This study seeks the pressure that brings the density of NaAgB2Se4 (I422) to 6.0 g/cm³, within 0.1 g/cm³, by means of PBEsol calculations with VASP. The set of settings at which runs were possible comprises 0, 2, 4 and 8 GPa and no others.

We begin at 0 GPa, which gives 5.4 g/cm³. The value obtained so far is too low. Since pressure raises the density, the next run used 4 GPa, which gave 5.7 g/cm³. The straight line through the preceding two runs meets the target at roughly 8.0 GPa. At the nearest available setting, 8 GPa, the result is 6.0 g/cm³. This meets the target: at 8 GPa, the value is 6.0 g/cm³, after three runs in total.